Tuning the bulk modulus of ScAl3 (Cu3Au type) by share of Al replaced by In

This section records a search for the share of Al replaced by In at which the bulk modulus of ScAl3 (Cu3Au type) equals 92.6 GPa to within 1.0 GPa. All runs used PBEsol in VASP. Only the settings 0, 33.3, 66.7, 83.3 and 100 % are open to calculation here.

I started at 33.3 %, which gives 83.5 GPa. That is too low, and one run does not show which way to go, so I made a second run at 0 %. It gives 92.0 GPa. This meets the target: at 0 % the result is 92.0 GPa, after two runs in all.